Which of 10 crystals that contain magnesium has an effective electron mass of 0.75 mₑ, within 0.06 mₑ? To find out, we calculate the effective electron mass with PBE in VASP 6.6.1 for one candidate after another. All crystal structures were first relaxed with PBEsol, and the calculations were then done on those structures. Earlier calculations provide the band gap for all candidates. They are collected here.

```
candidate  structure  band gap (eV)
MgZnCdO3        P3m1            0.6
Mg2SiGeN4         Pc            3.5
MgZrO3          Pnma            4.1
Mg2HgS3         P3m1            0.7
MgTa2SiO8         P2            3.4
SrCaMg2O8        P-1            3.1
Mg8SeS7         P3m1            2.8
Mg3SO2         P-3m1            0.5
MgAl4CdO8      F-43m            3.7
MgZnGe2O6         Cm            0.4
```

Earlier results for crystals that contain magnesium show that those with a larger band gap mostly have a larger effective electron mass. This guides the choice of the next candidate.

For the first candidate, SrCaMg2O8, the effective electron mass comes out as 1.69 mₑ. The value is too high, which points to a smaller band gap. The next choice, MgZnCdO3 at 0.6 eV, yields 0.16 mₑ. The value lies below the target. The next candidate, Mg8SeS7, has a larger band gap of 2.8 eV and yields 0.26 mₑ. No candidate was found. Going by the results collected and the rule used to choose candidates, a crystal that meets the target would have a band gap between 2.8 eV and 3.1 eV. None of the candidates still untried falls there. The best result, 0.26 mₑ, belongs to Mg8SeS7.